**Screening of crystals that contain strontium for volume per atom**

Which of 11 crystals that contain strontium has a volume per atom of 13.189 Å³, within 0.500 Å³? The volume per atom is calculated for one candidate at a time with MACE-MPA-0 in MACE. The table lists the known mean atomic mass of every candidate.

| candidate | structure | mean atomic mass (u) |
|---|---|---|
| SrMn2As2 | P-3m1 | 69.47 |
| BaSrNbO4 | I4mm | 54.55 |
| Sr3TiNb2O9 | P-3m1 | 42.70 |
| SrMgO2 | Cmcm | 35.98 |
| Ba2SrCaZr4O12 | I4/mmm | 47.96 |
| SrCu2O2 | I4_1/amd | 49.34 |
| BaSrHfGeO6 | F-43m | 57.21 |
| SrGaSnH | P3m1 | 69.27 |
| Sr2MgPd2 | C2/c | 82.48 |
| BaSrCu6O8 | Immm | 45.89 |
| SrCaPb2Se6 | I-42m | 101.59 |

The choice is guided by earlier results for crystals that contain strontium, in which the volume per atom is mostly larger where the mean atomic mass is higher. The first candidate, Ba2SrCaZr4O12, gives a volume per atom of 14.998 Å³. Too high, so the search turns to a lower mean atomic mass, choosing Sr3TiNb2O9 (42.70 u), which gives 13.169 Å³. The search ends with Sr3TiNb2O9, whose value of 13.169 Å³ meets the target.